Target: a maximum zone-centre phonon frequency without LO shift of 207 cm⁻¹, with a tolerance of 20 cm⁻¹. Candidates: 9 crystals that contain cadmium. Each is calculated in turn with MACE-MPA-0 in MACE 0.3.16. For each candidate, the mean nearest-neighbour distance from earlier calculations is listed here.

| candidate | structure | mean nearest-neighbour distance (Å) |
|---|---|---|
| CdAu2Ru2Ge | P-6m2 | 2.66 |
| Mg2ZnCdTe4 | Pm | 2.77 |
| Mg3Cd3SeS5 | P3m1 | 2.52 |
| CdCu2SiTe3Se | Cm | 2.51 |
| Mg2ZnCdSe4 | R-3m | 2.75 |
| Cs2CdFeSi6N6 | Fm-3m | 2.03 |
| Mg3CdO4 | P3m1 | 2.01 |
| Cd4Hg2Se3S3 | P-3m1 | 2.81 |
| Al2Cd3SnO8 | Cm | 2.00 |

Among crystals that contain cadmium, a larger mean nearest-neighbour distance has mostly gone with a lower maximum zone-centre phonon frequency without LO shift in earlier results, and this guides which candidate we try.

The first candidate is CdCu2SiTe3Se, with a maximum zone-centre phonon frequency without LO shift of 335 cm⁻¹. The value is above the target. A larger mean nearest-neighbour distance is therefore sought, and CdAu2Ru2Ge (2.66 Å) is calculated next, giving 221 cm⁻¹. That matches the target within the tolerance. This crystal is the one we were looking for.